## Screening of crystals of four elements for a chosen minimum direct gap

I wanted to find which of 11 crystals of four elements has a minimum direct gap of 0.925 eV, within 0.100 eV, calculating the minimum direct gap for one candidate at a time with r2SCAN in VASP 6.6.1.

From earlier calculations I already have the formation energy for every candidate, as shown in the following table.

```
candidate	formation energy (eV/atom)
Ti4Pb2O9F2 (C2/m)	-3.0113
Pb8Te4SeS3 (R-3m)	-0.5740
MgZn5Se3S3 (P3m1)	-1.0122
ZrTiPb2O6 (Pmm2)	-2.6629
La2YSc3O9 (P3m1)	-3.6648
AlGaCu2O4 (Imm2)	-1.9279
Ga5AsP3N (Imm2)	-0.3916
Cd4SiSnO8 (F-43m)	-1.6905
SnPbTeSe (P4/nmm)	-0.4598
Zr2TiPb3O9 (Pm)	-2.6919
AlGa4P4N (R3m)	-0.4941
```

Among crystals of four elements, earlier results indicate that a higher formation energy usually comes with a smaller minimum direct gap. This tells me which candidate to try. I began with Ti4Pb2O9F2, whose minimum direct gap I calculated as 3.029 eV. To bring the value down, I picked MgZn5Se3S3, with a higher formation energy (−1.0122 eV/atom), and got 2.180 eV. Since the value exceeds the target, I took Ga5AsP3N, whose formation energy is higher at −0.3916 eV/atom. The result was 0.862 eV. This is the crystal the search was meant to find, and no further candidates need checking.